Finding the strain along [0001] under uniaxial stress that gives K2GeF6 (P-3m1) a chosen uniaxial stress

In this part I wanted to find out at which strain along [0001] under uniaxial stress the uniaxial stress of K2GeF6 (P-3m1) reaches 0.259 GPa, within 0.060 GPa. To answer this I ran calculations with PET-OMAD-S in UPET. The settings available to me were -1.5, -0.75, +0.75 and +1.5 %, and no others.

My first run, at +1.5 %, gave 0.524 GPa.

The value so far was too high. Since more stretching needs more tensile stress, I moved to +0.75 %, which gave 0.282 GPa.

The result is within the tolerance, which ended the search after two runs.